We look for the pressure at which the density of TaVO5 (I4mm) reaches 4.60 g/cm³, within 0.03 g/cm³, and answer this with PET-OMAD-S calculations in UPET. We restrict the search to 0, 4, 8 and 16 GPa, since the setup allows runs at these settings only.

We start at 0 GPa and get 4.36 g/cm³.

The last run leaves the value too low. It is known that pressure raises the density. Accordingly, the next run takes 8 GPa, giving 4.61 g/cm³.

This falls within the tolerance, which completes the search in two runs.

By interpolation, the setting for exactly 4.60 g/cm³ is about 7.68 GPa.